At which thickness of a film with (10-10) faces does AlInCu2O4 (P-3m1) have a minimum direct gap of 0.79 eV, to within 0.03 eV? We address this with PBEsol calculations in CP2K. Structural relaxation was done separately, using r2SCAN. Calculations could be carried out at 5.3, 8, 10.6 and 13.3 Å and at no other settings.

The first run, at 13.3 Å, gives 0.58 eV.
Since the first setting lies at one end of the range, a result that is too low leaves only one side open. The search moves to 10.6 Å. This run gives 0.66 eV.
The target has not yet been reached in this direction. We go on to 8 Å. The result is 0.79 eV.
This is close enough to the target value of 0.79 eV. The search therefore ends.